### Tuning the ionisation energy of SnSe (single layer) through the biaxial strain in its plane

To find the biaxial strain in its plane at which SnSe (single layer) attains an ionisation energy of 4.30 eV, within 0.03 eV, we performed a series of PBE calculations with CP2K 2026.2. Since runs are possible only at -2, -1, 0, +1 and +2 %, the answer is restricted to these values.

The search started from 0 %, which gives a value of 4.43 eV. As this exceeds the target and the direction of the dependence was not yet known, we made a second run at −2 % and obtained 4.15 eV. The straight line defined by the last two results crosses the target at approximately −0.9 %, so the next run was made at −1 %, the nearest available setting. It yields 4.29 eV. This value lies within the tolerance, so the search was complete after three runs.